A target band gap among crystals that contain boron

Which of these 12 crystals that contain boron has a band gap of 1.155 eV, within 0.100 eV? We calculate the band gap one candidate at a time with PBE+D3 in CP2K.

For each candidate, the mean nearest-neighbour distance is already known from earlier calculations, as listed here.

| candidate | structure | mean nearest-neighbour distance (Å) |
|---|---|---|
| InB6N7 | Fmm2 | 1.4858 |
| Ga2BSbAs2 | Cm | 2.2744 |
| AlBSbP | Pmm2 | 2.1895 |
| InB6P7 | Fmm2 | 1.8890 |
| B2PN | P-4m2 | 1.7337 |
| In2B3N5 | Imm2 | 1.6996 |
| In2B3As5 | Imm2 | 2.2197 |
| AlB5As6 | P-62m | 2.0002 |
| AlB5N6 | P-62m | 1.4888 |
| BP | wurtzite | 1.9531 |
| Al2GaBAs4 | Cm | 2.3088 |
| In4B4Sb5As3 | Pmm2 | 2.3994 |

Among crystals that contain boron, a larger mean nearest-neighbour distance has mostly gone with a smaller band gap in earlier results. That guides which candidate we try. We start with Ga2BSbAs2: 0.000 eV. The result falls short, so we pick BP, whose mean nearest-neighbour distance is smaller at 1.9531 Å. We get 1.122 eV. So this crystal is the one we were looking for.